A screen of crystals that contain sodium by effective hole mass

The aim is to find, among 13 crystals that contain sodium, a crystal whose effective hole mass is 0.311 mₑ to within 0.050 mₑ. Candidates were calculated one after another using MS2 in GPAW.

Earlier calculations provide the minimum direct gap for every candidate, as given in the following table.

```
candidate	structure	minimum direct gap (eV)
Na2LiInP2	P-4m2	0.96
Na3Sb	Fm-3m	1.01
Na2InCuP2	P-4m2	0.43
NaLaSe2	R-3m	2.89
NaBr	rock salt	5.00
NaCl	rock salt	5.96
NaBeBi	P6_3/mmc	1.08
NaLi2As	Heusler	2.32
NaLi2P	Heusler	3.25
Na2Te	antifluorite	2.69
Na3LiI4	P-43m	4.56
NaI	rock salt	4.49
NaCNO	R3m	4.99
```

Within crystals that contain sodium, the minimum direct gap and the effective hole mass have mostly risen together in earlier results, those with a larger minimum direct gap having a larger effective hole mass. The next candidate is chosen accordingly. For NaLaSe2, the first candidate, the calculated effective hole mass is 1.229 mₑ. The next candidate is Na2InCuP2, selected for its smaller minimum direct gap of 0.43 eV, since the previous value was too high. Its result is 0.231 mₑ. Linear estimate from the last two results: a minimum direct gap of about 0.63 eV. The closest remaining candidate is Na2LiInP2, at 0.96 eV. It gives 0.305 mₑ. Since the value is within the tolerance, this crystal is identified as the one sought, and no further candidates need to be examined.